The aim is to find the biaxial strain in the (001) plane at which BaTiO3 (cubic perovskite) has a mean nearest-neighbour distance of 2.168 Å, to within 0.001 Å. I use CHGNet 0.3.0 in the chgnet package. I can run calculations only at the following settings: -1.2, 0, +1.2 and +2.4 %.

At 0 %, the result is 2.185 Å. So far the result is too high. Because stretching a crystal usually moves its atoms apart, the next run used -1.2 %. It gives 2.168 Å. It matches the target of 2.168 Å within the tolerance. Search complete.